The aim is to find the thickness of a film with (010) faces at which SiO2 (Pna2_1) has an electron affinity of 4.272 eV, to within 0.009 eV. Calculations were carried out with PBE in VASP. Calculations are available only at 7.1, 10.7, 14.2 and 17.8 Å.

A first calculation at 7.1 Å gives a value of 4.466 eV. With the first run at the outermost setting and its value too high, only settings on the opposite side are left to consider. The next run, at 14.2 Å, gives 4.305 eV. The last step went in the right direction but not far enough, so the next run is at 17.8 Å, which gives 4.277 eV. This agrees with the target of 4.272 eV within the tolerance, and the search ends after three runs.